Biaxial strain in the (111) plane and the in-plane stress of C (diamond)

At which biaxial strain in the (111) plane does the in-plane stress of C (diamond) reach -6.1 GPa, within 1.0 GPa? Calculations with PBE in ABINIT 10.8.3 answer this question. For this search, the permitted settings are -1, -0.5, +0.5 and +1 % and no others.

With the first setting, +0.5 %, the value is 6.2 GPa. So far the value is too high. Since more stretching needs more tensile stress, the next setting lies on the side that corrects this, and -0.5 % gives -6.3 GPa. That is close enough to -6.1 GPa, so the search stops after two runs. Between the runs, interpolation gives about -0.484 % for exactly -6.1 GPa.